Question: which of 11 crystals that contain carbon reaches an elastic constant C11 of 198.52 GPa, within 10.00 GPa? Candidates are taken one by one and calculated with PET-OMAD-S in UPET.

From previous calculations, the volumes per atom of the candidates are:

```
candidate,volume per atom (Å³)
Ti3Al2W3C4 (P3m1),12.014
Ge9Sn4C3 (P3m1),20.815
Si3C (P-4m2),14.594
SiGePbC (R3m),19.684
TiMoC (P3m1),12.273
TiAlWC (P-6m2),13.170
TaNb5C6 (P-6m2),11.326
TaGaGeC (R3m),16.796
HfTiWC3 (P3m1),10.707
HfTaC2 (P-6m2),11.499
Ta3NbC4 (I4/mmm),10.962
```

To choose among the candidates, we use what earlier results show for crystals that contain carbon: a larger volume per atom mostly comes with a lower elastic constant C11.

We start with TiMoC. Its elastic constant C11 comes out as 393.85 GPa. Since the value lies above the target, we take TaGaGeC, whose volume per atom is larger at 16.796 Å³. Its result is 140.22 GPa. From the last two results, a straight line meets the target at a volume per atom of roughly 15.756 Å³. Among those left, Si3C is nearest with 14.594 Å³, and its result is 198.38 GPa. So this crystal meets the target 198.52 GPa, and no further candidates need to be checked.